## Target density: a search over crystals that contain copper

The aim is to find, among 16 crystals that contain copper, one with a density of 5.159 g/cm³ ± 0.300 g/cm³. Candidates are calculated one by one with PBE in the unnamed plane-wave code. The mean atomic mass of each candidate is already known. It is listed below.

```
candidate	structure	mean atomic mass (u)
Cu3SbSe4	I-42m	78.5
Ta2CuPt	P4/mmm	155.1
RbKCu2O3	R-3m	42.8
Mn3Cu3AsP2	P-62m	54.7
BaNaCuO2	C2/c	51.2
NiCu3Sb3As5	Pm	82.4
Cu2Te	Cmcm	84.9
CoCu6Pt	P4/mmm	79.4
CuPdSi4	R-3m	47.1
AlCuO2	R-3m	30.6
CuGeO2	P4/nmm	42.0
Cu3Ru	Fm-3m	72.9
CuSeO4	Cmcm	34.4
NaAl2CuO4	P-6m2	25.6
Cu2Sb	P4/nmm	83.0
TiZnCu2S4	I-4	46.1
```

Among crystals that contain copper, earlier results link a higher mean atomic mass to a higher density in most cases. We use this to choose.

1. The search begins with Cu2Te. The calculated density is 6.625 g/cm³.
2. The value is above the target, so we pick a lower mean atomic mass. Cu3Ru has 72.9 u and gives 9.536 g/cm³.
3. This goes against the rule of thumb: Cu3Ru moved the value away from the target. So the mean atomic mass alone does not decide it. We continue. To bring the value down, a crystal with a lower mean atomic mass is chosen. This is AlCuO2 (30.6 u), which gives 4.964 g/cm³.

This crystal is the one that was looked for.